At which biaxial strain in the (001) plane does the band gap of GeSnO4 (P2/c) reach 1.079 eV, within 0.020 eV? Calculations with PBE in VASP 6.6.1 answer this. Each candidate setting must come from this list: -2, -1, 0, +1 and +2 %.

The search opens at 0 % with a result of 1.208 eV.
Too high. To find the direction, we add a run at -1 % and obtain 1.298 eV.
A linear estimate places the target around +1.4 %. We take the nearest setting, +1 %, and obtain 1.071 eV.
This result lies close enough to the target of 1.079 eV, and the search ends after three runs.